**Finding the biaxial strain in the (0001) plane at which Si3N4 (P31c) reaches a given minimum direct gap**

The target is a minimum direct gap of 6.713 eV for Si3N4 (P31c), with a tolerance of 0.030 eV. The setting to be varied is the biaxial strain in the (0001) plane. All runs use r2SCAN0 in VASP. The crystal structures had been relaxed beforehand with PBEsol. The choice of setting is limited. A run can be made at 0, +1, +2 and +3 % only.

The first run, at 0 %, gives 7.325 eV. The value from the first run is too high. That run used the outermost setting, so nothing lies further in that direction. We therefore turn to +1 %, and obtain 7.130 eV. On a linear estimate, the target lies at about +3.1 %. The nearest setting we can use is +3 %. There the value is 6.699 eV. This lies within the tolerance of the target, so the search ends.